Here is how I searched 12 crystals that contain titanium for a volume per atom of 12.84 Å³, to within 0.10 Å³. Each candidate was calculated separately with LDA+U in the unnamed plane-wave code.

The mean atomic mass is already known for every candidate, and I list it below.

| candidate | structure | mean atomic mass (u) |
|---|---|---|
| ZrTiPb2O6 | P4mm | 65 |
| SrTiO3 | cubic perovskite | 37 |
| Ti3SbO2 | P-3m1 | 50 |
| SrMgTi2O6 | Fm-3m | 30 |
| ZrTiO4 | P-4m2 | 34 |
| Sr2TiO4 | I4/mmm | 41 |
| Sr4TiSnO8 | C2/m | 46 |
| TiO2 | P4_2/mnm | 27 |
| Sr2HfTiO6 | P4/mmm | 50 |
| HfTiPb2O6 | P4/mmm | 74 |
| TiSe2 | P4_2/mnm | 69 |
| SrHfTiPbO6 | Pmmm | 62 |

For crystals that contain titanium, previous results suggest that a higher mean atomic mass tends to mean a larger volume per atom, and I picked candidates accordingly.

I started with ZrTiPb2O6, whose volume per atom came out at 13.03 Å³. That was too high. I tried Ti3SbO2 next, with a mean atomic mass of 50 u, which is lower, and found 12.45 Å³. Joining the last two results with a straight line, I expected the target at a mean atomic mass of roughly 60 u. So I took SrHfTiPbO6 (62 u) and got 12.60 Å³. After three runs, I have to stop the search without a match. Going by the results so far and the rule I used to pick candidates, the crystal we want should have a mean atomic mass between 62 u and 65 u, but none of the candidates I haven't tried yet falls in that range. The closest I got was ZrTiPb2O6's, at 13.03 Å³.